## NaZnHCl2 (Pmmm): the pressure needed for a wanted density

Using PBE in Quantum ESPRESSO, I look for the pressure at which NaZnHCl2 (Pmmm) reaches a density of 3.78 g/cm³, within 0.05 g/cm³. Available settings: 0, 5, 10, 15 and 20 GPa. Calculations at other settings are not possible.

At 10 GPa, the result is 3.57 g/cm³. My current result is too low, and pressure raises the density. I therefore chose 15 GPa and obtained 3.78 g/cm³. This result lies within the tolerance of the target, and I stop after two runs.